This search covers 15 crystals of four elements. The target is a formation energy of −2.09 eV/atom, within 0.10 eV/atom, and each candidate gets its own PBEsol run in GPAW 26.7.0. Known values of the mean atomic mass for the candidates:

```
candidate,mean atomic mass (u)
Hf2TiGeO8 (P2/m),50.46
Ca2TiBiO6 (Fm-3m),43.30
Ti2V2SiGe3 (Fmm2),55.45
Mg2TiSnO6 (P4/mmm),31.12
Ti2MnCN2 (P3m1),31.78
Fe2Cu2AsP (P4mm),57.45
HfInFeCo (F-43m),102.02
CoNi2RuGe4 (Pm),70.99
Sr2Ag2TeC (P-6m2),88.43
BaHg2Si2Se7 (Pc),95.62
PtSnTe2S2 (Cm),105.52
HfTa2CN2 (P3m1),96.74
SrTi2PbO6 (Pmm2),48.65
HfTi3AlN3 (P-6m2),48.89
RbLaCuO3 (Imm2),55.99
```

Earlier results for crystals of four elements show that a higher mean atomic mass mostly goes with a higher formation energy. This guides the choice.

The first candidate is Ti2V2SiGe3. Its formation energy comes out as −0.40 eV/atom.

This is too high, so we pick a crystal with a lower mean atomic mass: Mg2TiSnO6, at 31.12 u. It gives −2.06 eV/atom.

This crystal fits, and the search is done after two runs.